We search for the pressure that brings the mean nearest-neighbour distance of AlIn2SbAs2 (P3m1) to 2.570 Å, within 0.002 Å, using PET-MAD-S 1.6 calculations in UPET 0.3.1. Calculations are available only at 0, 1, 2 and 3 GPa.

Starting at 0 GPa, the result is 2.615 Å.

The current value is too high, and pressure usually brings the atoms closer together. The search therefore moves to 1 GPa, which yields 2.599 Å.

A straight line through the last two runs reaches the target at about 2.8 GPa. The nearest available setting, 3 GPa, gives 2.570 Å.

With the target of 2.570 Å met within tolerance, no further run is needed. The search took three runs.